**Strain along [001] under uniaxial stress as a control on the volume per atom of Mg3Zn2O5 (C2/m)**

Using rigid-ion Morse in LAMMPS, the strain along [001] under uniaxial stress is varied until the volume per atom of Mg3Zn2O5 (C2/m) lies within 0.010 Å³ of 9.194 Å³. Runs are possible at -3, -1.5, 0, +1.5 and +3 % only, so the answer has to be one of these settings.

A first run is made at -1.5 % and gives 9.264 Å³. With the value too high, the choice of the next setting follows from the fact that stretching a crystal usually gives it more volume. It is -3 %, with a result of 9.198 Å³. With this value inside the tolerance, the search stops after two runs.